Goal: a surface energy of 1.99 J/m², with a tolerance of 0.09 J/m². Candidates: 9 films with (11-20) faces. Method: LDA in the unnamed code, one crystal per run.

For each candidate, earlier calculations have already given the mean nearest-neighbour distance:

\begin{tabular}{lrrr}
\hline
candidate & crystal structure & film & mean nearest-neighbour distance (Å) \\
\hline
MoSiC2(11-20) & P6\_3mc & 6.1 Å & 1.855 \\
AlGaBiAs(11-20) & R3m & 12.6 Å & 2.507 \\
ScInCdO4(11-20) & R3m & 8.5 Å & 2.056 \\
GaAlP2(11-20) & P3m1 & 3.8 Å & 2.270 \\
Ga2BiAs(11-20) & R3m & 10.5 Å & 2.494 \\
Mg2ZnCdO4(11-20) & P3m1 & 4.9 Å & 1.915 \\
MoN(11-20) & P6\_3/mmc & 5.6 Å & 2.053 \\
HfWN2(11-20) & P-6m2 & 4.4 Å & 2.071 \\
YTaC2(11-20) & R-3m & 8.1 Å & 2.190 \\
\hline
\end{tabular}

For films with (11-20) faces, a larger mean nearest-neighbour distance has mostly come with a lower surface energy in earlier results, and the choice uses this.

ScInCdO4(11-20) comes first, with a surface energy of 1.21 J/m².

The last result is below the target, so the search moves to a smaller mean nearest-neighbour distance. Mg2ZnCdO4(11-20), with 1.915 Å, gives 1.29 J/m².

To bring the value up, the next candidate has a smaller mean nearest-neighbour distance: MoSiC2(11-20) (1.855 Å). It returns 2.23 J/m².

No match was found. Given the rule that guided the search and the values found so far, the mean nearest-neighbour distance of the wanted crystal should fall between 1.855 Å and 1.915 Å. Every untried candidate lies outside that range. The nearest value came from MoSiC2(11-20), at 2.23 J/m².